## Selecting one of the crystals of 5 elements by its shear modulus

Which of 8 crystals of 5 elements reaches a shear modulus of 77.6 GPa, within 3.0 GPa? To answer this, I computed the shear modulus of one candidate at a time with MACE-MPA-0+D3(BJ) in MACE 0.3.16.

Table 1 lists the volume per atom of each candidate, taken from earlier calculations.

| candidate | volume per atom (Å³) |
|---|---|
| GaIn3Te2SeS (Cm) | 30.5 |
| LaScAlBiO6 (R3) | 12.2 |
| Ba2SrSi6N2O12 (P3) | 13.6 |
| Cu2Bi2SeSO2 (P4mm) | 16.4 |
| Mg3ZnSi2Sn2O12 (R3) | 10.2 |
| Ga3In9Te2Se9S (P31m) | 29.2 |
| Zn2Cd2TeSe2S (P3m1) | 26.3 |
| BaCSIN (P2_1/m) | 27.1 |

Within crystals of 5 elements, earlier calculations show that the shear modulus mostly moves against the volume per atom, such that a larger volume per atom means a lower shear modulus. The search followed this trend.

I began with Ba2SrSi6N2O12 and found a shear modulus of 42.7 GPa. Since the result is below the target, the next candidate was Mg3ZnSi2Sn2O12, with a smaller volume per atom of 10.2 Å³. This gave 76.5 GPa. This crystal is therefore the one I was looking for.